Using HSE06 in VASP, we look through 9 crystals of two elements one by one for a band gap of 6.47 eV, within 0.30 eV. For the structures, we used geometries relaxed with r2SCAN.

The following table lists the candidates together with their mean atomic mass, known beforehand.

| candidate | mean atomic mass (u) |
|---|---|
| AlN (NiAs type) | 20.49 |
| K2O (antifluorite) | 31.40 |
| NbAl (Cmmm) | 59.94 |
| NiP2 (Pa-3) | 40.21 |
| FeS2 (Pnnm) | 39.99 |
| Al2O3 (C2/m) | 20.39 |
| ScRh (CsCl type) | 73.93 |
| BaSi2 (P4_332) | 64.50 |
| SiGe (NiAs type) | 50.36 |

In earlier work on crystals of two elements, the band gap has generally been smaller where the mean atomic mass is higher, so we pick candidates with that in mind.

For K2O, the first candidate, the calculated band gap is 3.17 eV.

The result is too low. Choosing a lower mean atomic mass, we take Al2O3, whose mean atomic mass is 20.39 u, and get 6.58 eV.

The result meets the target of 6.47 eV, so this is the crystal we wanted.